Biaxial strain in the (001) plane as a control parameter for the volume per atom of Si7Sn (Pm)

At which biaxial strain in the (001) plane does the volume per atom of Si7Sn (Pm) reach 21.75 Å³, within 0.03 Å³? This section answers the question with PBEsol calculations in GPAW 26.7.0. Calculations are available only at -1, -0.5, 0, +0.5 and +1 %.

The first run, at 0 %, gives 21.59 Å³. So far the value is too low. It is known that stretching a crystal usually gives it more volume. The next run accordingly used +1 % and obtained 21.90 Å³. A straight line through the previous two results crosses the target at about +0.52 %. Taking the nearest available setting, +0.5 %, yields 21.74 Å³. With this result inside the tolerance, the search is complete.

All runs described in this section are collected in the following table, in the order in which they were performed.

```
strain (%)  volume per atom (Å³)
0                          21.59
1                          21.90
0.5                        21.74
```